**Share of Zn replaced by Mg and the formation energy of Zn2CdO3 (R3)**

This section asks one question. What share of Zn replaced by Mg gives Zn2CdO3 (R3) a formation energy of -1.31 eV/atom, within 0.04 eV/atom? Runs with PBEsol in Quantum ESPRESSO settle it. The calculations can be done at 0, 25, 50, 75 and 100 % only.

We start at 25 %. The result is -1.49 eV/atom. The value is too low. A single run gives no direction, so we try 75 %. The result is -1.89 eV/atom. A straight line through the last two runs reaches the target at about 2 %. The nearest available setting is 0 %. It gives -1.29 eV/atom. This is close enough to the target of -1.31 eV/atom. The search stops here.

The runs are collected below in the order in which they were done.

```
share replaced (%)  formation energy (eV/atom)
25                                       -1.49
75                                       -1.89
0                                        -1.29
```